## Adjustment of the share of Si replaced by Sb for a chosen density of states near the Fermi level of ZrTi2TaSi8 (Pmm2)

Calculations with SIESTA at the LDA level were used to find the share of Si replaced by Sb for which the density of states near the Fermi level of ZrTi2TaSi8 (Pmm2) lies within 0.005 states/eV per atom of 0.410 states/eV per atom. All structures had first been relaxed using r2SCAN. Only a fixed set of settings could be run, namely 0, 3.12, 6.25 and 12.5 %.

A first run at 3.12 % resulted in 0.389 states/eV per atom.

As the result was below the target and its direction of change was not yet known, I tried 0 % next and obtained 0.370 states/eV per atom.

From a straight line through the previous two runs, I estimated about 6.6 %. The nearest setting available was 6.25 %, where the value came out as 0.410 states/eV per atom.

The result meets the target of 0.410 states/eV per atom within the tolerance, which ended the search after three runs.